Task: among 11 films with (11-20) faces, find one with an ionisation energy of 5.266 eV, within 0.070 eV. I compute one candidate at a time, using PBE in VASP. Each candidate's band gap, taken from earlier calculations, is shown below.

```
candidate          crystal structure    film  band gap (eV)
ZnCdSeS(11-20)                  P3m1   4.1 Å          2.492
ZnCd3HgTe5(11-20)                R3m   4.6 Å          1.802
CsMgCl3(11-20)              P6_3/mmc  11.2 Å          4.562
KCaCO3F(11-20)                 P-6m2   5.2 Å          3.839
PbSbAsO6(11-20)                 P312  10.4 Å          2.451
AlInSbP(11-20)                  P3m1   6.4 Å          0.342
RbLaO2(11-20)                   R-3m   7.5 Å          2.074
GaBAs2(11-20)                    R3m   3.7 Å          1.362
Al4SbAs2P(11-20)                 R3m   4.1 Å          1.879
CdHgAsI(11-20)                   R3m   9.2 Å          1.162
ZnSe(11-20)                 wurtzite   6.1 Å          2.228
```

Previous results for films with (11-20) faces link band gap and ionisation energy. Those with a larger band gap mostly have a higher ionisation energy, and I choose on that basis.

I start with Al4SbAs2P(11-20). Its ionisation energy comes out at 5.571 eV.

The result is above the target, so the next pick has a smaller band gap. That is GaBAs2(11-20), with 1.362 eV, and it gives 5.453 eV.

The last two results, joined by a straight line, point to a band gap of about 0.543 eV. I pick AlInSbP(11-20), at 0.342 eV, and get 4.923 eV.

A linear estimate gives a band gap of about 1.002 eV. Among the remaining candidates, CdHgAsI(11-20) is closest with 1.162 eV. It gives 5.294 eV.

So this is the one, and I stop here.